**Worked example: a target net spin moment per atom among crystals of space group P4/mmm that contain aluminium**

Among 14 crystals of space group P4/mmm that contain aluminium, we seek a net spin moment per atom of 0.37 μB, within 0.01 μB. Each trial is one PBEsol calculation in FLEUR. Below, density of states near the Fermi level for each candidate, taken from earlier calculations.

| candidate | DOS within 0.2 eV of the Fermi level (states/eV per atom) |
|---|---|
| MnAl2Co | 0.649 |
| Al2CoAg | 0.346 |
| Ti2Al5Co | 0.598 |
| Sc2AlCo | 0.521 |
| TiAl5AgMo | 0.535 |
| AlNi6Pt | 1.438 |
| Al2CoPt | 0.383 |
| Al4Co2NiIr | 0.429 |
| La2AlRuO6 | 0.360 |
| LaMnAl2 | 0.903 |
| La2AlNiO6 | 0.099 |
| AlNi6Au | 1.199 |
| MnAl2Ni3 | 0.549 |
| MnAl2 | 0.591 |

For crystals of space group P4/mmm that contain aluminium, earlier results show that those with a higher density of states near the Fermi level mostly have a larger net spin moment per atom, so the choice follows density of states near the Fermi level. The search begins with Al2CoPt, giving 0.18 μB. To bring the value up, we choose a higher density of states near the Fermi level. MnAl2Co has 0.649 states/eV per atom and gives 0.38 μB. This crystal meets the tolerance and ends the search.